**A search for formation energy among crystals that contain sodium**

Here we search 15 crystals that contain sodium for a formation energy of -1.405 eV/atom, to within 0.090 eV/atom. Each candidate is calculated in turn with PBE, using the unnamed code.

From previous calculations, the mean nearest-neighbour distance of every candidate is known. The table lists them.

| candidate | mean nearest-neighbour distance (Å) |
|---|---|
| Na2Nb2Se3O3 (R3) | 2.230 |
| NaSc3HgSbAs3 (R3m) | 2.730 |
| NaLaHf2O6 (Cmmm) | 2.183 |
| Na5In3O4 (P2) | 2.149 |
| NaNbSe3 (R3c) | 2.530 |
| Na3PSe2S2 (Fmm2) | 2.411 |
| NaZr2HO5 (Cm) | 1.828 |
| Na3PSe4 (I-43m) | 2.534 |
| Na2GeO3 (Cmc2_1) | 1.949 |
| NaVH3O (P-1) | 1.855 |
| Na3SbSe4 (I-43m) | 2.739 |
| NaCa2Sb3O10 (P4/mmm) | 2.087 |
| Na2TiMoO6 (P4/mmm) | 2.047 |
| NaTl (Fd-3m) | 3.329 |
| Na2TaNbS6 (R3) | 2.407 |

The choice is guided by a trend seen earlier for crystals that contain sodium: those with a larger mean nearest-neighbour distance tend to have a higher formation energy.

The first candidate is NaNbSe3, with a formation energy of -0.730 eV/atom.

Too high, so the next pick has a smaller mean nearest-neighbour distance. That is Na2Nb2Se3O3, at 2.230 Å, and it comes out at -1.416 eV/atom.

This is the crystal we were looking for, found after two runs.